Finding the biaxial strain in the (0001) plane at which Al3B3SbP2N3 (P31m) reaches a given minimum direct gap

The task is to determine at which biaxial strain in the (0001) plane the minimum direct gap of Al3B3SbP2N3 (P31m) comes to 0.483 eV within 0.005 eV. Each run is a PBEsol calculation in GPAW 26.7.0. In this exercise the calculations can be carried out only at the settings -0.75, 0, +0.75 and +1.5 %, so the answer must be chosen from among these values.

Starting at 0 %, we find 0.521 eV. We are above the target and do not yet know the direction to move in, so we calculate at +1.5 % as well and get 0.448 eV. A linear estimate from the last two points puts the target at roughly +0.78 %, so the next run is at +0.75 %, the nearest setting we can use. It yields 0.486 eV. At +0.75 % we obtain 0.486 eV, within the tolerance of the target, and the search is complete after three runs.